Among 12 crystals of space group Cmcm, a crystal with a maximum lasting d-shell moment within 0.070 μB of 2.476 μB is sought. Each candidate is calculated in turn with PBEsol+DMFT, using w2dynamics. The geometries were taken from an earlier relaxation with r2SCAN. DMFT describes the paramagnet at 600 K.

Earlier calculations give the maximum instantaneous d-shell moment for every candidate, as shown in the following table.

| candidate | max. instantaneous moment of a d shell (μB) |
|---|---|
| NbSi | 1.7 |
| CaPdS2O | 1.0 |
| VSi2 | 1.8 |
| CrB | 1.9 |
| SrPdS2O | 1.0 |
| FeCo3Ge | 2.7 |
| NiCu2 | 1.0 |
| BaPdS2O | 1.0 |
| NiPbO2 | 1.8 |
| SrNiSO2 | 1.2 |
| VGa | 2.0 |
| Ti2AlO5 | 1.3 |

Since earlier results for crystals of space group Cmcm mostly pair a larger maximum instantaneous d-shell moment with a larger maximum lasting d-shell moment, the candidates are chosen accordingly.

Starting with VSi2, the result is 0.221 μB. The value is too low, so we turn to FeCo3Ge, whose maximum instantaneous d-shell moment is larger at 2.7 μB. Its result is 2.518 μB. This crystal meets the target of 2.476 μB within the tolerance, and the search stops.